Finding the biaxial strain in the (001) plane that gives YTaO4 (P2_1) a set strain normal to the plane

For YTaO4 (P2_1), we search for the biaxial strain in the (001) plane that brings the strain normal to the plane to −1.8 %. A result within 0.2 % counts as a match. The method is PBEsol, and the program is VASP. Only the following settings are possible for the runs: -2, -1, +1 and +2 %.

At −1 %, the first run gives 1.0 %. It is known that a crystal that is stretched in a plane usually gets thinner across it. The current value is too high, so the next setting was +2 %. This run gave −1.8 %. The target of −1.8 % is met at +2 %, with −1.8 %. In total we made two runs.